# Setting the Fermi velocity of Zn2CuAg (P4/mmm) by strain along [110] under uniaxial stress

At what strain along [110] under uniaxial stress does the Fermi velocity of Zn2CuAg (P4/mmm) reach 12.52 ×10⁵ m/s, within 0.03 ×10⁵ m/s? Calculations with PBE in VASP answer this. Runs are possible only at 0, +1.5, +3 and +4.5 %.

The first setting tried is +4.5 %. It yields 12.65 ×10⁵ m/s. The result is too high, and the first run sat at the edge of the range. So only one direction is left. Running +1.5 % gives 12.24 ×10⁵ m/s. A straight line through the last two runs reaches the target near +3.5 %. The nearest available setting is +3 %, which gives 12.53 ×10⁵ m/s. This meets the target, 12.52 ×10⁵ m/s, within the tolerance. The search took three runs.